The task: find the biaxial strain in the (0001) plane at which ScZnInO4 (R3m) has a volume per atom of 13.522 Å³, give or take 0.020 Å³. Calculations with SevenNet-l3i5, run in SevenNet 0.13.0, will answer it. You cannot pick any value you like here. Runs are possible at 0, +1, +2 and +3 %, and at no other settings.

Starting at 0 %, the result is 13.091 Å³. So far the value is too low. Since stretching a crystal usually gives it more volume, the next setting should lie on the side this points to, so we try +1 %. It gives 13.242 Å³.

From the last two runs, a linear estimate puts the target at roughly +2.9 %. We take +3 %, the nearest available setting, and obtain 13.521 Å³. Here the result matches the target of 13.522 Å³ within the tolerance, and the search ends.